At what biaxial strain in the (0001) plane does the mean nearest-neighbour distance of ZrHfMoN3 (P3m1) come to 2.21 Å? A result within 0.01 Å is accepted, and each run is made with LDA in VASP. It is assumed that runs are possible at -2.4, -1.2, 0, +1.2 and +2.4 % and at no other settings.

A first run is made at 0 %, and a value of 2.18 Å is obtained. The next setting is fixed by the observation that stretching a crystal usually moves its atoms apart. As the present value is too low, the run is made at +2.4 %. It gives 2.21 Å. The result agrees with the target within the tolerance, so the search is stopped after two runs.